# Setting the density of Li2V3MnO8 (R3m) by adjustment of the pressure

For Li2V3MnO8 (R3m), the aim is a density of 3.95 g/cm³, within 0.01 g/cm³, and the quantity to be varied is the pressure. The calculations were carried out at the SevenNet-l3i5 level in SevenNet 0.13.0. Calculations are, however, available only at 0, 2, 4 and 8 GPa, so the answer must be drawn from these settings alone.

A first calculation at 0 GPa produces 3.81 g/cm³. 2 GPa is the setting taken next. The reasoning is straightforward: the value is at present too low, and pressure raises the density. At 2 GPa the calculation gives 3.88 g/cm³. On a linear estimate, the target should be met at approximately 4.0 GPa. The closest setting on offer is 4 GPa, and there the result is 3.95 g/cm³. The search ends at 4 GPa, which gives 3.95 g/cm³ and thus meets the target of 3.95 g/cm³. It required three runs.